### Tuning the electron affinity of MoO3 (single layer) by biaxial strain in its plane

This memo records a search for the biaxial strain in its plane at which MoO3 (single layer) reaches an electron affinity of 6.414 eV, give or take 0.010 eV. All runs use revTPSS in VASP 6.6.1. Runs are available only at -1.2, 0, +1.2 and +2.4 %.

A first calculation at 0 % yields 6.496 eV. This is above the target, but one run alone does not show the trend. The second run, at +1.2 %, gives 6.408 eV. This is close enough to the target of 6.414 eV, and the search ends after two runs.